## Strain along [100] under uniaxial stress required for a target maximum zone-centre phonon frequency without LO shift in GeSnO4 (Cmmm)

Calculations with rigid-ion Morse in LAMMPS 22 Jul 2025 were used to find the strain along [100] under uniaxial stress at which the maximum zone-centre phonon frequency without LO shift of GeSnO4 (Cmmm) came to 917 cm⁻¹, to within 1 cm⁻¹. Runs were available for 0, +0.5, +1 and +1.5 %, and only for these.

Starting at +1.5 %, the calculation returned 906 cm⁻¹. Next came +1 %, which gave 909 cm⁻¹. It was chosen because the first run, made at an extreme setting, had given a value that was too low, leaving settings on one side only. The straight line through the last two points crossed the target at about −0.33 %. At 0 %, the nearest setting, the result was 917 cm⁻¹. With this the target of 917 cm⁻¹ was met within the tolerance, and the search stopped.